The target is a density of 6.72 g/cm³ for CaHfO3 (Pnma), with a tolerance of 0.01 g/cm³. The setting varied is the biaxial strain in the (100) plane. Each run uses PET-OMat-S in UPET. Calculations could be carried out at 0, +0.5, +1 and +1.5 % and at no other settings.

A first calculation at 0 % returns 6.86 g/cm³. The result so far is too high. It is known that stretching a crystal usually lowers its density. The next run therefore uses +0.5 %. It gives 6.81 g/cm³. Fitting a straight line to the last two runs points to about +1.40 %. We take +1.5 % as the nearest option. The result is 6.72 g/cm³. The result is within the tolerance. No further runs are needed.